Calculations with MACE-MPA-0 in MACE 0.3.16 are used to locate the strain along [0001] under uniaxial stress at which the mean nearest-neighbour distance of Ta2Si3C5 (P3m1) reaches 1.956 Å to within 0.001 Å. Runs are limited to -0.75, 0, +0.75 and +1.5 %, and no intermediate settings are available.

At 0 %, the starting point, the result is 1.948 Å. So far the value is too low. It is known that stretching a crystal usually moves its atoms apart. The search therefore moves to +0.75 %, which gives 1.952 Å. A straight line through the last two runs reaches the target at about +1.50 %. The nearest available setting is +1.5 %, which gives 1.956 Å. This lies within the tolerance, and the search is complete after three runs in total.

All runs mentioned in this section appear in the table that follows, arranged in the order of their execution.

```json
[
  {"strain (%)": 0, "mean nearest-neighbour distance (Å)": 1.948},
  {"strain (%)": 0.75, "mean nearest-neighbour distance (Å)": 1.952},
  {"strain (%)": 1.5, "mean nearest-neighbour distance (Å)": 1.956}
]
```